**Screening crystals that contain magnesium for a target minimum direct gap**

Calculations with LDA in GPAW were made, one candidate at a time, to find which of 8 crystals that contain magnesium reached a minimum direct gap of 2.7 eV, within 0.1 eV.

Before the search, the volume per atom of every candidate was available from earlier work, and these values were tabulated as follows.

```
candidate   structure  volume per atom (Å³)
Mg2SeS           R-3m                18.185
MgZn3S4          P3m1                19.281
Mg3ZnS4          P3m1                20.958
Mg2AlCuTe4      I-42m                28.957
MgPbTeSe          R3m                26.058
MgBeHgS3         P3m1                19.964
MgPbSe2          P3m1                30.400
MgHfB2O6          R-3                 9.462
```

In selecting candidates, I relied on the trend found earlier for crystals that contain magnesium: those with a larger volume per atom mostly showed a smaller minimum direct gap.

The search began with Mg2AlCuTe4, which gave 1.5 eV. Since the result was too low, the next candidate was chosen with a smaller volume per atom. This was Mg3ZnS4 (20.958 Å³), which gave 2.7 eV. This crystal therefore matched the target of 2.7 eV, and the search was complete after two runs.